The biaxial strain in the (001) plane is varied until the in-plane stress of ZrN (rock salt) lies within 2.0 GPa of 9.4 GPa. The in-plane stress is obtained with PBEsol in VASP. Only the settings -3, -1.5, +1.5 and +3 % are available for calculation.

Run 1 is at −1.5 % and gives −10.8 GPa. The last result was too low. The relevant physical fact is that more stretching needs more tensile stress. Accordingly, +3 % was chosen next. This run gave 16.2 GPa.

A linear estimate gives about +1.9 %. The nearest setting that can be used is +1.5 %. It gives 9.0 GPa. The target is met within the tolerance. The search ends with this run.